# Setting the thickness of a film with (111) faces to hit a target band gap for SrH2 (fluorite)

The band gap of SrH2 (fluorite) should come to 1.26 eV, within 0.05 eV. I searched for the thickness of a film with (111) faces that does this, using PBE in ABINIT. The calculations can only be done at 6.8, 10.2, 13.5 and 16.9 Å, so those are the values to pick from.

At 10.2 Å, the result was 1.67 eV. That is too high. One run doesn't tell which way to go, so I ran a second one at 16.9 Å. It gave 1.27 eV. This lies within the tolerance of the target. The search took two runs.